## Which of the crystals that contain tungsten has the wanted density of states near the Fermi level: work so far

Among 8 crystals that contain tungsten, we want one with a density of states near the Fermi level of 0.41 states/eV per atom, accepting a deviation of up to 0.01 states/eV per atom. The candidates are run one by one with vdW-DF-cx in VASP 6.6.1. The crystal structures were relaxed beforehand with r2SCAN, a different method from the one used for these values.

The following table lists the mean atomic mass of each candidate, known before the search.

| candidate | mean atomic mass (u) |
|---|---|
| WP (Pnma) | 107 |
| AlWO4 (Cmmm) | 46 |
| W2Mo3 (C2/m) | 131 |
| W4C3 (Cmmm) | 110 |
| TaWMo (Amm2) | 154 |
| WMoSi3Ge (Amm2) | 73 |
| VWSi4 (Cmmm) | 58 |
| AlRu2W (Heusler) | 103 |

A useful guide comes from earlier results for crystals that contain tungsten: where the mean atomic mass is higher, the density of states near the Fermi level is mostly higher as well.

The search begins with WMoSi3Ge, with a density of states near the Fermi level of 0.10 states/eV per atom.

The target lies higher, so we went to a crystal with a higher mean atomic mass: WP, at 107 u, which gives 0.41 states/eV per atom.

This is within the tolerance, so this crystal is the one sought.